### Finding the pressure at which MgCdSn2O6 (R3) reaches a given lattice parameter a

Exercise: at which pressure does the lattice parameter a of MgCdSn2O6 (R3) reach 5.386 Å, within 0.006 Å? We answer this with SevenNet-l3i5 calculations in SevenNet. Consider only 0, 4, 8 and 16 GPa, since runs at any other setting are not possible here.

Start with 0 GPa. The result is 5.456 Å. The current result is too high. It is known that pressure usually shortens the lattice parameters. The search therefore moves to 8 GPa, which gives 5.386 Å. The value is accepted. In total, two runs were made.